Finding the biaxial strain in the (0001) plane that gives Ta2V3Si (P6_3/mmc) a chosen density

Here we want to know what biaxial strain in the (0001) plane brings the density of Ta2V3Si (P6_3/mmc) to 10.01 g/cm³, within a tolerance of 0.02 g/cm³. Each step is a calculation with SevenNet-0 using SevenNet. Before you choose, check which settings are available. The calculations exist only for 0, +1.5, +3 and +4.5 %.

As a first run, we take 0 %. This gives 10.14 g/cm³. So far the value is too high. Since stretching a crystal usually lowers its density, the next setting should lie on the side this points to, so we try +1.5 %. It gives 10.02 g/cm³. That is within the tolerance of the target, so the search is finished.